### Matching a target ionisation energy within films with (001) faces

From 9 films with (001) faces, find one with an ionisation energy of 6.79 eV, to within 0.08 eV. Candidates are calculated singly with PBEsol in VASP.

For each candidate, earlier calculations provide the mean nearest-neighbour distance:

| candidate | crystal structure | film | mean nearest-neighbour distance (Å) |
|---|---|---|---|
| CdS(001) | rock salt | 10.8 Å | 2.6498 |
| BaLa2ZrO6(001) | P2_1/c | 12.0 Å | 2.1484 |
| PtP2(001) | Pa-3 | 5.7 Å | 2.2072 |
| BaZrS3(001) | Pnma | 3.5 Å | 2.5635 |
| MgO(001) | rock salt | 4.2 Å | 2.1057 |
| Sr2PbSe3(001) | – | 9 Å, Sr at the surface | 3.0405 |
| SiO2(001) | rutile | 8.1 Å | 1.6971 |
| PtS2(001) | Pnnm | 3.7 Å | 2.1407 |
| In2O3(001) | C2/c | 10.6 Å | 2.0446 |

Among films with (001) faces, a larger mean nearest-neighbour distance has mostly gone with a lower ionisation energy in earlier results, so the search uses this as a guide.

Candidate one, PtS2(001), has an ionisation energy of 4.79 eV. Too low. Next is SiO2(001), chosen for its smaller mean nearest-neighbour distance of 1.6971 Å, and it gives 6.78 eV. That matches the target of 6.79 eV, and the search stops after two runs.